Among 12 crystals of two elements, one with a volume per atom of 24.74 Å³ is sought. The tolerance is 0.80 Å³. Calculations use r2SCAN in VASP 6.6.1 and cover one candidate per run. The table lists the known mean atomic mass of each candidate.

```
candidate   structure  mean atomic mass (u)
BiP           WC type                 120.0
ScIn3      Cu3Au type                  97.4
SiGe             Pmma                  50.4
Al2Ru          I4/mmm                  51.7
Pb2P           rutile                 148.5
Pt3B         P6_3/mmc                 149.0
TiAl2            Cmmm                  33.9
SnF3            Fm-3m                  43.9
ZnO                P1                  40.7
BN               Cmm2                  12.4
Mg15Sn          P-6m2                  30.2
CsI         CsCl type                 129.9
```

The choice of candidates relies on earlier results for crystals of two elements. There, the volume per atom mostly rises with the mean atomic mass. Those with a higher mean atomic mass mostly have a larger volume per atom.

1. First, TiAl2 is tried. Its volume per atom is 15.72 Å³.
2. The result falls short. The search moves to a higher mean atomic mass. The candidate is Al2Ru, at 51.7 u. The result is 13.72 Å³.
3. Against expectation, Al2Ru moved the result away from the target. The mean atomic mass does not explain everything. Since the value is too low, ScIn3 follows. Its mean atomic mass of 97.4 u is higher. The calculation gives 22.70 Å³.
4. The last two results define a straight line. It reaches the target near a mean atomic mass of 107.8 u. BiP is the nearest candidate left, at 120.0 u. It gives 24.93 Å³.

The tolerance is met. This crystal is the result of the search.